We have 13 crystals of space group P4/mmm and want one whose formation energy is -2.9671 eV/atom, give or take 0.1000 eV/atom. We calculate the formation energy for one candidate after another with r2SCAN+rVV10 in the unnamed code.

We know the mean nearest-neighbour distance of every candidate from earlier calculations. The table shows them.

\begin{tabular}{lr}
\hline
candidate & mean nearest-neighbour distance (Å) \\
\hline
CdPd5Se & 2.606 \\
Sr2ZrTiO6 & 2.143 \\
SrHf3O6 & 2.190 \\
In2Rh & 2.732 \\
RhW & 2.728 \\
CoW & 2.614 \\
ScPb2SbO6 & 2.151 \\
ZnCdO2 & 2.096 \\
IrW & 2.750 \\
Ti5Ir3 & 2.677 \\
HfTiPb2O6 & 2.147 \\
BaMg4Si3 & 2.765 \\
Ca3HgO4 & 2.362 \\
\hline
\end{tabular}

If we look at earlier results for crystals of space group P4/mmm, a larger mean nearest-neighbour distance mostly comes with a higher formation energy. We choose the next candidate with that in mind.

Our first calculation, for Ti5Ir3, gives a formation energy of -0.8085 eV/atom. That lands too high. We choose SrHf3O6, which has a smaller mean nearest-neighbour distance of 2.190 Å, and get -2.9230 eV/atom. Here we find it: this is the crystal we are after.